### The volume per atom of crystals of space group C2/m that contain nitrogen and a search for a target value

The question is which of 12 crystals of space group C2/m that contain nitrogen has a volume per atom of 10.2 Å³, within 0.1 Å³. The volume per atom is calculated for one candidate at a time, with SevenNet-0 in SevenNet 0.13.0. The following table gives one known value per candidate, the mean atomic mass.

| candidate | mean atomic mass (u) |
|---|---|
| Hf4CN3 | 96 |
| Zr2HfTi2N5 | 53 |
| YSc2AlInN5 | 39 |
| Sc5InN6 | 35 |
| ScAl3Ga2N6 | 29 |
| Sc2InN3 | 41 |
| ScGaN2 | 36 |
| ScB2N3 | 18 |
| CrMo5N6 | 51 |
| Ti5Cr2N7 | 32 |
| ScBN2 | 21 |
| YSc6InN8 | 37 |

For crystals of space group C2/m that contain nitrogen, earlier results link mean atomic mass and volume per atom. When the mean atomic mass is higher, the volume per atom is mostly larger as well. This guides the search. We start with Sc2InN3. The calculation gives 11.9 Å³. The result is too high. The search moves to a lower mean atomic mass. The next candidate is ScB2N3, at 18 u. It yields 9.1 Å³. A linear estimate suggests a mean atomic mass of about 27 u. No remaining candidate is closer to this than ScAl3Ga2N6, at 29 u. The calculation gives 9.2 Å³. The value lies below the target. So the next candidate should have a higher mean atomic mass. We take YSc2AlInN5, whose mean atomic mass is 39 u. The result is 11.9 Å³. Drawing a straight line through the two latest results gives a mean atomic mass of about 33 u. The nearest candidate left is Ti5Cr2N7, with a mean atomic mass of 32 u. Its result is 9.4 Å³. By a straight line through the last two results, the target lies near a mean atomic mass of 34 u. We take Sc5InN6, whose mean atomic mass of 35 u is closest among those left. It gives 11.7 Å³. The closest result of the search was 9.4 Å³, found for Ti5Cr2N7. By the guiding rule and the values obtained, the wanted mean atomic mass lies between 32 u and 35 u. None of the untried candidates reaches that range. The search ends at this point.